To find the thickness of a film with (11-20) faces at which the electron affinity of MgBeO2 (P3m1) comes to 2.20 eV, give or take 0.02 eV, I did a series of PBE runs in VASP. The only settings available for runs are 4.5, 6.1, 7.6 and 9.1 Å.

At 7.6 Å the result is 1.93 eV.

Since the result is too low and I could not yet tell which way to move, I tried 4.5 Å: 2.19 eV. The target of 2.20 eV is met within the tolerance, and the search stops.